# The band gap of crystals that contain zinc and the choice of a crystal

The task is to find which of 14 crystals that contain zinc has a band gap of 5.3 eV, within 0.1 eV. The band gap is calculated with LAK in VASP 6.6.1, one candidate at a time. The crystal structures had been relaxed beforehand with another method, LDA.

Before any calculation, we have the mean atomic mass of each candidate, as listed below.

| candidate | mean atomic mass (u) |
|---|---|
| ZnCo6GeC2 (P4/mmm) | 51.56 |
| Zn5HgSe6 (P3m1) | 83.44 |
| Mn6ZnAgN2 (P4/mmm) | 53.09 |
| Li2Zn2AsP (P-4m2) | 41.76 |
| LiZnAs (half-Heusler) | 49.08 |
| ZnCu (R-3m) | 64.46 |
| ZnCr6GeC2 (P4/mmm) | 47.40 |
| CaZnSi2O6 (C2/c) | 25.76 |
| Zn5HgS6 (P3m1) | 59.99 |
| LiZnP (half-Heusler) | 34.43 |
| MgZn2O3 (Cmc2_1) | 33.84 |
| Zn5CdTe3S3 (P3m1) | 76.52 |
| MgZn3O4 (P3m1) | 35.56 |
| ZnAu (R-3m) | 131.18 |

Within crystals that contain zinc, earlier results show a higher mean atomic mass mostly paired with a smaller band gap, and this is what guides the choice here.

We begin with ZnAu and obtain 0.0 eV.

The result lies below the target. We therefore turn to a crystal with a lower mean atomic mass, namely MgZn2O3 (33.84 u), and obtain 2.5 eV.

Too low. Following the rule of thumb, we choose CaZnSi2O6, whose mean atomic mass of 25.76 u is lower, and find 5.3 eV.

The search ends with CaZnSi2O6, whose value of 5.3 eV is close enough to 5.3 eV. It took three runs.